# Setting the band gap of SnSb2Te4 (single layer) by varying the biaxial strain in its plane

The aim of this part is to find the biaxial strain in its plane at which the band gap of SnSb2Te4 (single layer) reaches 0.27 eV, to within 0.01 eV, using PBEsol calculations in PySCF. For the structures, I used geometries that had been relaxed earlier with PBE. Only the settings -1.2, 0, +1.2 and +2.4 % were available for the runs.

The first run, at 0 %, gives 0.50 eV. This value is higher than the target, and to find out which way to go a second run was made at +1.2 %, which gives 0.37 eV. A straight line through the last two runs reaches the target at about +2.1 %, so the next run was made at the nearest available setting, +2.4 %, which gives 0.27 eV. Since this result lies within the tolerance, the search was complete after three runs.